## Searching crystals of four elements for a chosen elastic constant C13

Among 9 crystals of four elements, one with an elastic constant C13 of 27.1 GPa is sought. The tolerance is 1.0 GPa. Calculations run one by one with UPET and PET-MAD-S 1.6.

Earlier calculations give the mean nearest-neighbour distance of each candidate. The table lists these values.

| candidate | structure | mean nearest-neighbour distance (Å) |
|---|---|---|
| Al5SbAsP3 | R3m | 2.41 |
| Rb2SI3Br3 | R3m | 2.89 |
| Al8SbAs3P4 | R3m | 2.41 |
| Cd3HgTe3Se | R3m | 2.78 |
| Sc3AgAs2Te2 | P-4m2 | 2.70 |
| HfAlN2F | P-6m2 | 1.92 |
| BaCdBiF | P4/nmm | 2.83 |
| HfCu2WO6 | R-3 | 1.96 |
| GaCuSeS | P-4 | 2.33 |

For crystals of four elements, the mean nearest-neighbour distance and the elastic constant C13 tend to move in opposite directions. A larger mean nearest-neighbour distance usually means a lower elastic constant C13. The search uses this pattern.

The first candidate is Al8SbAs3P4. Its elastic constant C13 comes out as 34.0 GPa.

The value is too high. The search moves to a larger mean nearest-neighbour distance. For Sc3AgAs2Te2, with 2.70 Å, the result is 34.5 GPa.

The result for Sc3AgAs2Te2 moved away from the target. This runs against the rule of thumb. So the mean nearest-neighbour distance is not all that counts. The search goes on. Since the result is too high, we choose Cd3HgTe3Se, whose mean nearest-neighbour distance of 2.78 Å is larger. The calculation gives 27.0 GPa.

This crystal meets the target of 27.1 GPa. The search ends here.